### Screening crystals of space group R3m for minimum direct gap

Which of 11 crystals of space group R3m has a minimum direct gap of 1.24 eV, within 0.10 eV? Candidates are calculated one after another with PBEsol in Quantum ESPRESSO 7.5. Relaxed structures served as input, obtained beforehand with PBE. Each candidate's mean atomic mass, known beforehand, is given in the following table.

```
candidate   mean atomic mass (u)
AlGa4As5                   68.05
Cd3PbS4                    84.08
Sn4SeS7                    64.85
GaInCdO4                   51.56
ZrSi4C5                    26.36
ScGaN2                     35.67
KBrO3                      33.40
ZnPb3Te3Se                143.59
KClO3                      24.51
ScAgS2                     54.24
KIO3                       42.80
```

Within crystals of space group R3m, earlier results link a higher mean atomic mass to a smaller minimum direct gap in most cases, which guides the choice of candidates.

A first calculation, for KClO3, yields 5.16 eV. Too high a value calls for a higher mean atomic mass. The candidate Cd3PbS4, with 84.08 u, is calculated next and gives 1.30 eV. This crystal matches the target of 1.24 eV and is the one that was looked for. The search ends after two runs.